Which of 13 crystals of space group Pm has a maximum zone-centre phonon frequency without LO shift of 161.53 cm⁻¹, within 30.00 cm⁻¹? To find out, the maximum zone-centre phonon frequency without LO shift is calculated with PET-OMAD-S in UPET 0.3.1, one candidate at a time. For every candidate, the mean atomic mass is known in advance and given in the following table.

| candidate | mean atomic mass (u) |
|---|---|
| TaNbS5 | 62 |
| Pt4Si3Ge | 117 |
| ZrHf3CN3 | 85 |
| ZrTi3Si2Ge2 | 55 |
| Zn3PbTeSe2S | 90 |
| Ta3Nb5N8 | 70 |
| Si4GeSnN8 | 30 |
| Ga3In2Sb3N8 | 57 |
| Pb6Te2Se3S | 147 |
| Zn2Hg2Te3Se | 124 |
| HfSi5N8 | 31 |
| Zr4As5P3 | 69 |
| Ti3WSi4 | 55 |

The choice is guided by a trend seen in earlier results for crystals of space group Pm: those with a higher mean atomic mass mostly have a lower maximum zone-centre phonon frequency without LO shift.

To start with, Si4GeSnN8 is calculated and gives 1039.02 cm⁻¹. Since the value is above the target, the search moves to a crystal with a higher mean atomic mass, namely Pb6Te2Se3S (147 u), which gives 163.94 cm⁻¹. The result sits close enough to the target to settle the matter, and the search ends with this crystal after two runs.